**Tuning the band gap of TlBiS2 (R-3m) through the biaxial strain in the (0001) plane**

Sought is the biaxial strain in the (0001) plane at which TlBiS2 (R-3m) has a band gap of 0.539 eV (within 0.005 eV). Calculations with PBE in VASP are used for this. Runs can be performed at the following settings only: -0.75, 0, +0.75 and +1.5 %.

The search is started at +1.5 %, where 0.437 eV results. Too low a value was returned by the first run, made at an extreme setting. This left settings on a single side, of which 0 % was taken next. It gave 0.505 eV. From a straight line through the last two results, the target is expected near -0.75 %. The run is made at -0.75 % and gives 0.541 eV. The result lies close enough to the target, and no further runs are needed. In total, three runs were made.

For reference, all runs are collected below in the order in which they were made.

| strain (%) | band gap (eV) |
|---|---|
| 1.5 | 0.437 |
| 0 | 0.505 |
| -0.75 | 0.541 |